**Pressure and the lattice parameter a of Si2GeSn (P3m1)**

At which pressure does the lattice parameter a of Si2GeSn (P3m1) reach 4.05 Å, within 0.01 Å? Calculations with GFN1-xTB in tblite answer this. The available settings are 0, 1, 2 and 4 GPa. No others can be used.

At 2 GPa, the first run yields 4.08 Å. The current result is too high. Because pressure usually shortens the lattice parameters, the search turned to 4 GPa, which gave 4.05 Å. This is close enough to the target of 4.05 Å. The search stops here.